The target was a mean nearest-neighbour distance of 2.43 Å for NiCu (P4/mmm), within 0.01 Å, reached by varying the biaxial strain in the (001) plane. The calculations used r2SCAN in the unnamed code. Runs were possible only at -2.4, -1.6, -0.8 and 0 %.

At 0 %, the first run gave 2.47 Å.

It is known that stretching a crystal usually moves its atoms apart. Because the current value was too high, -0.8 % was chosen next. It gave 2.45 Å.

The last two results, joined by a straight line, pointed to about -1.60 %. The nearest setting was -1.6 %, which gave 2.43 Å.

This was close enough to 2.43 Å to end the search. In total it took three runs.